The aim here is to find the biaxial strain in the (001) plane at which the density of SiGe4Sn3 (Cm) reaches 5.314 g/cm³ within 0.006 g/cm³, using PBEsol calculations in the unnamed code. Runs are available at -1, -0.5, 0, +0.5 and +1 % and at no other settings, which means the setting in question can only be one of these.

The initial run is made at 0 % and gives 5.260 g/cm³. It is known that stretching a crystal usually lowers its density. With the current value too low, this pointed the search toward -1 %, and the run there gave 5.325 g/cm³.

Because the target lies between the values found at -1 % and 0 %, the next setting is -0.5 %, where the result is 5.294 g/cm³. The search ended without a setting inside the tolerance. Between the neighbouring settings -1 % and -0.5 %, the results bracket 5.314 g/cm³, yet both miss it by too much. The closest is -1 % with 5.325 g/cm³, while linear interpolation places the target near -0.82 %.

The following table gathers these runs, ordered as they were performed.

\begin{tabular}{lr}
\hline
strain (\%) & density (g/cm³) \\
\hline
0 & 5.260 \\
-1 & 5.325 \\
-0.5 & 5.294 \\
\hline
\end{tabular}